## Strain along [110] under uniaxial stress needed for a chosen volume per atom in ZnTe (zinc blende)

Goal: find the strain along [110] under uniaxial stress that gives ZnTe (zinc blende) a volume per atom of 29.49 Å³, to within 0.03 Å³. Each run is a MACE-MPA-0 calculation in MACE. Calculations exist for -4.5, -3, -1.5 and 0 % and for no other settings.

At 0 %, the first run gives 29.86 Å³.

Because stretching a crystal usually gives it more volume, a result that is too high calls for a move toward -1.5 %. That run gives 29.68 Å³.

A straight line through the last two points gives about -3.1 %. The nearest available setting is -3 %. It yields 29.47 Å³.

That matches 29.49 Å³ within the tolerance, and the search is done.

Here are all the runs, in the order they were carried out.

```
strain (%)  volume per atom (Å³)
0                          29.86
-1.5                       29.68
-3                         29.47
```